Tuning the volume per atom of ZrHfO4 (P-4m2) through the strain along [001] under uniaxial stress

The aim of this part of the work was to locate the strain along [001] under uniaxial stress for which the volume per atom of ZrHfO4 (P-4m2) equals 11.42 Å³ within a tolerance of 0.02 Å³. The calculations were carried out with PET-MAD-S 1.6 in UPET 0.3.1. Since runs are possible only at 0, +1.2, +2.4 and +3.6 %, the answer is restricted to these values.

At 0 %, the initial run gives 11.20 Å³. It is known that stretching a crystal usually gives it more volume. As the current result was too low, this pointed to +2.4 % as the next setting, and the run there gave 11.42 Å³. This value lies within the tolerance, so the search was complete after two runs.